For ZnGeP2 (chalcopyrite), we look for the pressure that gives a band gap of 0.66 eV (within 0.02 eV). Calculations with PBEsol in the unnamed plane-wave code will tell us. Runs are possible at -1, 0, 0.9, 2.1, 4.5, 9, 15, 22.5 and 30 GPa, and at no other setting.

Run one, at 0 GPa, gives 1.07 eV.

That is too high. One run does not tell us which way to go. So we make a second run, at 4.5 GPa. It gives 0.99 eV.

From a straight line through the last two results, we expect the target near 23.06 GPa. The nearest setting on offer is 22.5 GPa. There we get 0.72 eV.

A linear estimate from the last two runs puts the target near 26.50 GPa. We take the closest setting we have, 30 GPa. The result is 0.63 eV.

Neither 22.5 GPa nor 30 GPa works. They are neighbouring settings, and the target of 0.66 eV lies between their results, but outside the tolerance of each. The best we can offer is 30 GPa, with 0.63 eV. A straight line between the two points crosses the target at about 27.50 GPa.